Among 8 crystals of space group Immm, we looked for one with a band gap of 1.167 eV, allowing 0.200 eV, and evaluated the candidates one by one with HSE06 in VASP 6.6.1. The crystal structures had been relaxed beforehand with PBE. We already had the mean atomic mass of each candidate, listed here.

```
candidate	mean atomic mass (u)
MgMn3F8	28
HfGe3O8	44
YIn2N3	60
AlFeF5	25
InPS3	48
Ge3SnO8	39
LuSc2N3	51
Cd3TeSe2	104
```

In earlier results for crystals of space group Immm, the band gap was mostly smaller where the mean atomic mass was higher. The search uses this as a guide.

We started with Ge3SnO8, which gives 2.651 eV. The result exceeds the target, so the next choice was YIn2N3, with its higher mean atomic mass of 60 u. It gives 1.178 eV. That is close enough to the target, 1.167 eV, and the search ends with this crystal after two runs.